This section follows a search through 10 crystals that contain phosphorus for a density of 4.7 g/cm³, with a tolerance of 0.1 g/cm³, where each candidate was calculated in turn with PBEsol+D3(BJ)-ATM in the unnamed plane-wave code.

The mean atomic mass, already known for each candidate, is listed in the following table.

```
candidate   structure  mean atomic mass (u)
In3AsP2          P3m1                 80.22
Ga3InSbP3         R3m                 67.33
Al3AsP2          P3m1                 36.30
In4SbP3         P-43m                 84.25
Ga2In2SbP3       Cmm2                 72.97
Ga4SbP3         P-43m                 61.70
Ga3AsP2          P3m1                 57.67
NaMgP          P4/nmm                 26.09
Al2AsP           P3m1                 39.96
GaIn3SbP3         R3m                 78.61
```

Among crystals that contain phosphorus, a higher mean atomic mass has mostly gone along with a higher density in earlier results, which served as a guide in this search.

The search begins with Ga2In2SbP3, which gives a density of 5.0 g/cm³. To bring the value down, the search moves to a lower mean atomic mass and takes Ga3InSbP3 (67.33 u), which gives 4.9 g/cm³. The two most recent results, joined by a straight line, point to a mean atomic mass near 56.05 u, and Ga3AsP2, with 57.67 u the closest of those left, gives 4.7 g/cm³. This is the crystal the search was looking for, so no further candidates were examined.